Problem: which of 10 crystals of space group P2_1 has a degree of spin polarisation near the Fermi level of 17.98 % within 2.00 %? The degree of spin polarisation near the Fermi level is calculated one candidate at a time with PBEsol in GPAW 26.7.0.

Values of mean atomic mass, already known for all candidates, are as follows.

| candidate | mean atomic mass (u) |
|---|---|
| Al2CoPt | 76.99 |
| VMnSi2 | 40.51 |
| MnGaFeAs | 63.86 |
| CrMoSi2 | 51.03 |
| TiMnSi2 | 39.74 |
| Cr2AlAs | 51.47 |
| MnFeGe2 | 64.01 |
| InFe2Sb | 87.07 |
| CrFeSi2 | 41.00 |
| NbMnSi2 | 51.00 |

In earlier results for crystals of space group P2_1, the degree of spin polarisation near the Fermi level mostly rises with the mean atomic mass: a higher mean atomic mass goes with a higher degree of spin polarisation near the Fermi level. The candidates are chosen accordingly. Calculation begins with CrFeSi2, which gives 4.25 %. The value is below the target, which calls for a higher mean atomic mass. NbMnSi2, at 51.00 u, gives 0.62 %. The result for NbMnSi2 runs counter to the expected trend and moves away from the target, which shows that more than the mean atomic mass is involved. Further candidates are calculated. Since the value lies below the target, MnGaFeAs is chosen for its higher mean atomic mass of 63.86 u. It yields 53.16 %. From a straight line through the two latest results, the mean atomic mass sought is about 55.25 u, so Cr2AlAs, whose mean atomic mass of 51.47 u is nearest among those remaining, is calculated next. It gives 16.27 %. The tolerance is met, and this crystal is the one looked for. The search took four runs.